A transverse speed of sound of 2.2 km/s, within 0.1 km/s, is sought among 11 crystals of space group P-6m2 that contain oxygen. For this purpose, the candidates are calculated individually with MACE at the MACE-MPA-0 level. Known values of the mean atomic mass are collected for every candidate in the table below.

<table>
<tr><th>candidate</th><th>mean atomic mass (u)</th></tr>
<tr><td>Sc2GaInO6</td><td>37.0</td></tr>
<tr><td>LiScO2</td><td>21.0</td></tr>
<tr><td>Na2CdSnO4</td><td>42.6</td></tr>
<tr><td>MgZnO2</td><td>30.4</td></tr>
<tr><td>In2CO</td><td>64.4</td></tr>
<tr><td>Sc2AlInO6</td><td>32.8</td></tr>
<tr><td>ZnIn2GeO6</td><td>46.4</td></tr>
<tr><td>ScAlGa2O6</td><td>30.7</td></tr>
<tr><td>Y2ScAlO6</td><td>34.6</td></tr>
<tr><td>KCa4AsO3</td><td>35.8</td></tr>
<tr><td>Lu2ScAlO6</td><td>51.8</td></tr>
</table>

The choice of the next candidate was guided by earlier results for crystals of space group P-6m2 that contain oxygen, according to which the transverse speed of sound mostly falls as the mean atomic mass rises.

1. A first calculation is performed for Y2ScAlO6 and yields a transverse speed of sound of 3.9 km/s.
2. As the value exceeds the target, a candidate with a higher mean atomic mass is chosen, namely In2CO (64.4 u), which yields 2.1 km/s.

This is within the tolerance of the target, 2.2 km/s, and this crystal is therefore identified as the one sought. The search ended after two runs.